The task is to find, among 13 crystals that contain strontium, a crystal with a band gap of 1.349 eV, within 0.100 eV. The band gap is computed for one candidate after another, using PBE in VASP.

The table lists the formation energy of each candidate. These values come from earlier calculations.

```
candidate               formation energy (eV/atom)
SrAg4Sb2 (R-3m)                            -0.3136
Sr4Zr3TiO12 (Im-3m)                        -3.2339
SrAl3Ga (Cccm)                             -0.2719
SrMg2Sb2 (P-3m1)                           -0.7574
BaSrZrTiO6 (F-43m)                         -3.2160
Rb2Sr2I3Cl3 (Pmmm)                         -1.9620
Sr3CdPtO6 (R-3c)                           -1.9812
BaSr3Ca2Mo2O12 (P-4m2)                     -2.6643
SrSn2PbO6 (Amm2)                           -1.7954
Na5SrCaP3 (I-4m2)                          -0.5472
SrZnPdSi2 (I-4m2)                          -0.5433
SrLi2Ta2Te7 (I4/mmm)                       -0.4282
BaSrMg4As4 (P-3m1)                         -0.9560
```

Earlier results for crystals that contain strontium show a trend. Those with a higher formation energy mostly have a smaller band gap. We use this to guide the choice. The first candidate is BaSrZrTiO6. Its band gap comes out as 2.359 eV. This is too high. So we choose a crystal with a higher formation energy: Sr3CdPtO6, with -1.9812 eV/atom. It gives 1.969 eV. The last result lies above the target. We pick BaSrMg4As4, since its formation energy of -0.9560 eV/atom is higher. Its result is 1.107 eV. That value is too low. A lower formation energy should help, so we try SrSn2PbO6 (-1.7954 eV/atom). The result is 1.378 eV. That is close enough to 1.349 eV. This crystal is our answer.